**Choosing the biaxial strain in the (001) plane that gives Zn2SiO4 (I-42d) its target strain normal to the plane**

The strain normal to the plane of Zn2SiO4 (I-42d) is to be brought to 2.040 %, within 0.200 %, by choosing the biaxial strain in the (001) plane. Each run is a PBE calculation in VASP. Calculations can only be run at the following settings: -1.5, -0.75, +0.75 and +1.5 %.

Run 1 at +1.5 %: -1.932 %.

The current result is too low. Given that a crystal that is stretched in a plane usually gets thinner across it, -0.75 % is the sensible next choice, and it yields 0.992 %.

A linear estimate from the last two runs puts the target near -1.56 %. We take the closest setting, -1.5 %, and obtain 1.985 %.

The result agrees with the target of 2.040 % within the tolerance, so no further runs are needed.